## Search over biaxial strain in the (100) plane for a wanted volume per atom of ZrNb2MoN4 (Cm)

This search looked for the biaxial strain in the (100) plane that brought the volume per atom of ZrNb2MoN4 (Cm) to 11.437 Å³, with a tolerance of 0.030 Å³, using PBE in VASP. Calculations could be carried out only at 0, +1, +2 and +3 %.

The first run, at 0 %, gave 11.057 Å³.

The current value was too low, and stretching a crystal usually gives it more volume. Accordingly, +2 % was chosen as the next setting. Its run gave 11.375 Å³.

The change was in the right direction but too small. A run further on, at +3 %, gave 11.524 Å³.

No available setting met the tolerance. Settings +2 % and +3 % were neighbours whose results bracketed the target of 11.437 Å³, yet both fell outside the tolerance. The closest result, 11.375 Å³, came from +2 %. Linear interpolation between them placed the target at about +2.4 %.